### Finding the biaxial strain in the (0001) plane that sets the mean nearest-neighbour distance of InAs (wurtzite)

This search looks for the biaxial strain in the (0001) plane at which the mean nearest-neighbour distance of InAs (wurtzite) comes to 2.5936 Å, within 0.0020 Å. Each run uses PBEsol in VASP. Only the values -3, -2, -1 and 0 % can be sampled in the calculations.

The starting point is 0 %. It gives 2.6356 Å. The last value was too high. It is known that stretching a crystal usually moves its atoms apart. This points to -2 % as the next setting. The run gave 2.6066 Å. A straight line through the last two runs reaches the target at about -2.9 %. The nearest available setting is -3 %, which gives 2.5933 Å. The result is within the tolerance, so the search stops. In total we made three runs.

For reference, every run is listed below in the order it was made.

\begin{tabular}{lr}
\hline
strain (\%) & mean nearest-neighbour distance (Å) \\
\hline
0 & 2.6356 \\
-2 & 2.6066 \\
-3 & 2.5933 \\
\hline
\end{tabular}